# Finding the biaxial strain in the (110) plane at which Ni4N (Pm-3m) reaches a target strain normal to the plane

Using VASP with PBEsol, we search for the biaxial strain in the (110) plane that gives Ni4N (Pm-3m) a strain normal to the plane of 0.955 %, accepting any result within 0.100 % of this value. The setup permits computations at -1, -0.5, +0.5 and +1 %, and no further settings are included in the series.

The first run, at +1 %, gives -1.125 %. As the current result is too low and a crystal that is stretched in a plane usually gets thinner across it, the search continues on the side this indicates, with -0.5 %. That run gives 0.592 %. From a straight line through the last two points, the target should lie at about -0.82 %. The closest setting that can be used is -1 %, which yields 1.209 %. The search ends without a setting that satisfies the tolerance. Settings -1 % and -0.5 % are neighbours and their results enclose the target of 0.955 %, yet both miss it by more than allowed. Interpolating linearly between them places the target near -0.79 %, while the closest actual result, 1.209 %, belongs to -1 %.